The share of Ga replaced by In at which the formation energy of MgGa2O4 (spinel) reaches -2.13 eV/atom within 0.01 eV/atom is sought. It is determined by SevenNet-l3i5 calculations with SevenNet. Calculations can be carried out only at 0, 25, 50, 75 and 100 %.

A first run is made at 100 %, giving -1.88 eV/atom.

The opening run at the outermost setting gave too high a value. The search was accordingly continued on the only side left, with 50 %, for which -1.97 eV/atom was obtained.

Since the target has not yet been reached in this direction, 25 % is taken next, with the result -2.04 eV/atom.

The last step went the right way but not far enough, so 0 % is tried next. It gives -2.13 eV/atom.

This result lies within the tolerance of the target value, so no further runs were made.